Screening of crystals of space group P312 for a chosen elastic constant C11

To find which of 10 crystals of space group P312 has an elastic constant C11 of 211 GPa within 7 GPa, I calculated the candidates one by one using SevenNet at the SevenNet-l3i5 level. Earlier calculations provide the following values of the formation energy for the candidates.

| candidate | formation energy (eV/atom) |
|---|---|
| Al10WMo | -0.23 |
| LaTiAsO6 | -2.54 |
| CrAl10W | -0.17 |
| TaAl10W | -0.19 |
| GaBiTeO6 | -1.36 |
| MnCdTe2 | -0.19 |
| Mn3Zn2CdTe6 | -0.14 |
| MnZnTe2 | -0.12 |
| Mn3ZnCd2Te6 | -0.15 |
| NbAl10W | -0.21 |

For crystals of space group P312, earlier results indicate that the elastic constant C11 is mostly lower where the formation energy is higher. I chose the candidates accordingly.

1. I began with NbAl10W, which gave 164 GPa.
2. With the result too low, a lower formation energy was called for, and GaBiTeO6 (-1.36 eV/atom) came next, giving 236 GPa.
3. This is too high, so I turned to a crystal with a higher formation energy: Al10WMo, whose formation energy is -0.23 eV/atom. It gave 170 GPa.

I found no crystal that meets the target of 211 GPa. Judging by the values obtained and by the rule used to choose candidates, the sought crystal would have a formation energy from -1.36 eV/atom to -0.23 eV/atom. None of the candidates not yet computed lies in this interval. Of those computed, GaBiTeO6 came closest, with 236 GPa.